The question was which of 12 films that contain indium had an ionisation energy of 5.29 eV, within 0.07 eV. We calculated the ionisation energy one candidate at a time, with PBEsol in CP2K. The band gap of every candidate was already known from earlier calculations. Here they are.

<table>
<tr><th>candidate</th><th>crystal structure</th><th>film</th><th>band gap (eV)</th></tr>
<tr><td>InSb(110)</td><td>–</td><td>9 Å, Sb at the surface</td><td>0.66</td></tr>
<tr><td>In2B2SbP3(11-20)</td><td>–</td><td>7 Å, Sb at the surface</td><td>0.45</td></tr>
<tr><td>Al2GaIn2P5(11-20)</td><td>R3m</td><td>4.0 Å</td><td>1.96</td></tr>
<tr><td>Ca3In2As4(001)</td><td>Pnnm</td><td>4.3 Å</td><td>0.96</td></tr>
<tr><td>InN(110)</td><td>zinc blende</td><td>3.5 Å</td><td>1.19</td></tr>
<tr><td>In2B2P3N(11-20)</td><td>–</td><td>7 Å, N at the surface</td><td>0.47</td></tr>
<tr><td>InAlN2(110)</td><td>P4/mmm</td><td>8.8 Å</td><td>0.53</td></tr>
<tr><td>Sc2InCu3O6(11-20)</td><td>–</td><td>10 Å, In at the surface</td><td>0.84</td></tr>
<tr><td>ScInO3(100)</td><td>C2/m</td><td>11.5 Å</td><td>2.01</td></tr>
<tr><td>NbInO4(001)</td><td>P2/c</td><td>7.7 Å</td><td>2.59</td></tr>
<tr><td>In2O3(0001)</td><td>R-3c</td><td>4.8 Å</td><td>1.22</td></tr>
<tr><td>In2B2AsP3(11-20)</td><td>–</td><td>7 Å, As at the surface</td><td>0.54</td></tr>
</table>

Among films that contain indium, a larger band gap had mostly gone with a higher ionisation energy in earlier results. We used this to choose.

1. The first candidate was Ca3In2As4(001). Its ionisation energy came out as 4.37 eV.
2. This was too low. We picked Al2GaIn2P5(11-20), with a larger band gap of 1.96 eV. The result was 5.77 eV.
3. This was too high. We picked In2O3(0001), with a smaller band gap of 1.22 eV. The result was 5.67 eV.
4. That was too high. So a crystal with a smaller band gap came next: InN(110), with 1.19 eV. It gave 5.50 eV.

The search ended without a match. The results so far and the search rule put the wanted band gap between 0.96 eV and 1.19 eV. No untried candidate lay in that range. The closest result was that of InN(110), at 5.50 eV.